# Screening of crystals that contain ruthenium for a target density of states near the Fermi level

Target: a density of states near the Fermi level of 0.36 states/eV per atom, within 0.02 states/eV per atom, among 12 crystals that contain ruthenium. Each candidate is calculated separately with LDA in FLEUR MaX-R8.1. The calculations used structures previously relaxed with r2SCAN. Candidates and their known mean atomic mass:

| candidate | mean atomic mass (u) |
|---|---|
| Al3Ni2Ru (P4/mmm) | 50 |
| AlRu (CsCl type) | 64 |
| La2AlRuO6 (R-3) | 50 |
| ZrRuP (P-62m) | 74 |
| RhRu9 (P-6m2) | 101 |
| Ru2B3 (P6_3/mmc) | 47 |
| TaAlAgRu (F-43m) | 104 |
| Al3NiCuRu (P3m1) | 51 |
| Al4CuRu (P4/mmm) | 45 |
| V7Ru (Im-3m) | 57 |
| Cu2Ru (CdI2 type) | 76 |
| Ti3Nb2Ru5 (P2/m) | 83 |

The selection uses a trend seen in earlier results for crystals that contain ruthenium: a higher mean atomic mass mostly comes with a higher density of states near the Fermi level.

Run 1: Cu2Ru, density of states near the Fermi level 0.83 states/eV per atom. Too high. Moving to a lower mean atomic mass, Al4CuRu (45 u) is calculated next and gives 0.35 states/eV per atom. With a deviation from 0.36 states/eV per atom inside the tolerance, this crystal is the one sought.